Among 10 crystals of space group P4/nmm, we search for one with a transverse speed of sound of 1.65 km/s within 0.08 km/s, calculating each candidate separately with PBEsol in the unnamed code. For each candidate, the volume per atom from earlier calculations is listed here.

```
candidate   volume per atom (Å³)
ThTeO                     21.016
Sc2TaNbRu4                15.540
NaMgBi                    28.547
NaMgSb                    27.008
ThBi2                     30.968
MoSiGe                    14.054
NbWC                      12.870
NaMgAs                    22.748
NaMgP                     21.121
ThNi2P2                   14.730
```

Since earlier results for crystals of space group P4/nmm show that a larger volume per atom mostly comes with a lower transverse speed of sound, the volume per atom serves as a guide.

We begin with ThTeO and obtain 2.51 km/s. To bring the result down, the search picks a crystal with a larger volume per atom: NaMgBi (28.547 Å³). It gives 1.67 km/s. Here we have found the crystal in question, and no further run is needed.